Using PBEsol in GPAW 26.7.0, we calculate the effective hole mass of 12 crystals of space group C2/m one at a time until one reaches 2.026 mₑ, within 0.080 mₑ.

Each candidate's minimum direct gap is known from earlier calculations. These values are shown below.

```
candidate	minimum direct gap (eV)
K2WO4	4.746
SnPb5Te6	0.350
Ba2LaAg5Te6	1.041
Hf3SiO8	2.700
Ge3SnO8	1.192
SiGe2SnO8	1.828
Li2ScBiS4	1.721
ZrSi2GeO8	2.988
HfSiGe4N8	0.960
Hf3GeO8	2.374
Zr3HfO8	3.628
Sc2AlIn3N6	2.081
```

Within crystals of space group C2/m, earlier results link a larger minimum direct gap to a larger effective hole mass in most cases, which offers a guide for the search.

For SiGe2SnO8, the first candidate, the calculated effective hole mass is 1.362 mₑ.

As the value is too low, the next candidate should have a larger minimum direct gap. For Hf3SiO8, with 2.700 eV, the calculation gives 2.456 mₑ.

From a linear estimate based on the last two results, the target should lie at a minimum direct gap near 2.357 eV. The nearest remaining candidate, Hf3GeO8 at 2.374 eV, gives 1.972 mₑ.

This crystal is therefore the one being looked for, and the search stops.